**Selecting from films that contain indium by ionisation energy**

The aim is to find which of 9 films that contain indium has an ionisation energy of 5.329 eV, to within 0.070 eV. The ionisation energy is calculated for one candidate at a time with r2SCAN+D3(BJ) in the unnamed plane-wave code.

The band gap of each candidate, known from earlier calculations, is listed below.

```
candidate          crystal structure    film  band gap (eV)
InCuSe2(110)                   I-42d  10.2 Å          0.813
ScInCdO4(11-20)                  R3m   8.5 Å          2.021
GaInO3(10-11)                    R-3   8.6 Å          1.746
ScInN2(11-20)                   R-3m  11.5 Å          0.651
In6SbAs2P3(10-10)               P31m  19.5 Å          0.897
GaInS3(11-20)                    R3c   6.4 Å          1.655
InGaZnO4(11-20)                  R3m   8.2 Å          1.911
AlGaInAs3(010)                  Imm2  10.4 Å          1.036
AlInBiAs(11-20)                  R3m  20.1 Å          0.453
```

For films that contain indium, previous results suggest that the ionisation energy is mostly higher when the band gap is larger, and the candidates are chosen with this in mind.

The first candidate is ScInN2(11-20), with an ionisation energy of 4.193 eV. The value is below the target. The next candidate has a larger band gap: GaInS3(11-20), at 1.655 eV, which gives 6.516 eV. On a linear estimate, the target corresponds to a band gap near 1.142 eV. Among the remaining crystals AlGaInAs3(010) is closest, at 1.036 eV, and its result is 5.193 eV. The search ended without a match. Going by the results so far and the rule that guided the search, the wanted crystal should have a band gap between 1.036 eV and 1.655 eV, but none of the untried candidates falls within that range. The closest result was that of AlGaInAs3(010), at 5.193 eV.